At which biaxial strain in the (001) plane does the density of MnFeNiPt (Pmmm) reach 11.71 g/cm³, within 0.01 g/cm³? We answer this with PET-OMat-S calculations in UPET 0.3.1. The settings you can choose from are 0, +0.5, +1 and +1.5 %, and nothing in between can be run.

We start at +1 % and get 11.59 g/cm³. At this point the result is too low, and stretching a crystal usually lowers its density. The search therefore continues with 0 %, which yields 11.70 g/cm³. The target is reached at 0 %, with 11.70 g/cm³. In total, two runs were made.